Which of 16 crystals of space group Pm that contain nitrogen has a band gap of 1.483 eV, within 0.100 eV? The band gap is calculated for one candidate at a time with LDA in VASP 6.6.1. The geometries were not optimised in these runs but taken from relaxations performed with PBE. Known values of mean atomic mass for the candidates are listed in the following table.

```
candidate    mean atomic mass (u)
Ta2WCN2                        98
HfSi5N8                        31
Ta2NbCN2                       82
Si5PbN8                        33
ZrSi5N8                        25
Si5GeN8                        23
YGa3N4                         44
Ga3InN4                        48
Si2GeSn3N8                     43
ZrTa2CN2                       82
TiTa2CN2                       75
AlGaIn2N4                      48
NbCr2RuCN                      54
TaNb3N4                        64
ZnSnN2                         53
HfSiGe3SnN8                    47
```

Earlier results for crystals of space group Pm that contain nitrogen show that those with a higher mean atomic mass mostly have a smaller band gap. This relation guides the choice of the next candidate.

For the first candidate, TiTa2CN2, the band gap comes out as 0.000 eV.

The result is too low, so a crystal with a lower mean atomic mass is taken next: HfSiGe3SnN8, with a mean atomic mass of 47 u. It gives 1.388 eV.

This is the crystal that was sought, and the search ends here.